The question is at which share of W replaced by Ta the Young's modulus of W (bcc) reaches 197 GPa, within 4 GPa. I answer it with PBEsol calculations in VASP. The available runs cover 0, 25, 75 and 100 %, with nothing in between.

The first run, at 0 %, gives 406 GPa. The first run was made at an extreme of the available settings, and the value obtained was too high. Only the settings on one side therefore remain, and 25 % is taken next. It gives 345 GPa. From the last two runs, a linear estimate gives about 86 %. The nearest available setting is 75 %, and there I get 207 GPa. The value moves toward the target without reaching it, so I go on to 100 % and get 196 GPa. That result is close enough to 197 GPa, and the search ends after four runs. Interpolating between the results, I estimate exactly 197 GPa at about 97.7 %.